The density of Cr2AlB2 (Cmmm) is to be brought to 5.40 g/cm³, within 0.01 g/cm³, by choosing the biaxial strain in the (100) plane. Calculations use PBEsol in VASP. Only the settings -1, -0.5, 0, +0.5 and +1 % are available for calculation.

Run 1 is at 0 % and gives 5.48 g/cm³. The last result was too high. The relevant physical fact is that stretching a crystal usually lowers its density. Accordingly, +0.5 % was chosen next. This run gave 5.44 g/cm³. The last two runs, joined by a straight line, point to about +1.00 %. The closest available setting, +1 %, gives 5.40 g/cm³. The deviation from 5.40 g/cm³ is within the tolerance. In total, the search took three runs.

Every run described above appears in the table below, listed in the order it was made.

```
strain (%)  density (g/cm³)
0                      5.48
0.5                    5.44
1                      5.40
```